The lattice parameter a of GeO (P4/nmm) is to be brought to 3.5196 Å, within 0.0009 Å, by varying the pressure. Each run is an LDA calculation in CP2K 2026.2. The accessible settings are limited to 0, 0.5, 1 and 1.5 GPa.

Starting at 0 GPa, the result is 3.5308 Å.

The result so far is too high. As pressure usually shortens the lattice parameters, the search moves to 0.5 GPa, which yields 3.5261 Å.

A straight line through the last two runs reaches the target at about 1.19 GPa. The nearest available setting is 1 GPa, which gives 3.5213 Å.

Since the last step fell short, the search goes on to 1.5 GPa, which gives 3.5168 Å.

The target 3.5196 Å lies between the results of the neighbouring settings 1 GPa and 1.5 GPa, yet both miss the tolerance. Closest: 1 GPa, giving 3.5213 Å. Linear interpolation puts the target at about 1.19 GPa.

In order, the runs were as follows.

| pressure (GPa) | a (Å) |
|---|---|
| 0 | 3.5308 |
| 0.5 | 3.5261 |
| 1 | 3.5213 |
| 1.5 | 3.5168 |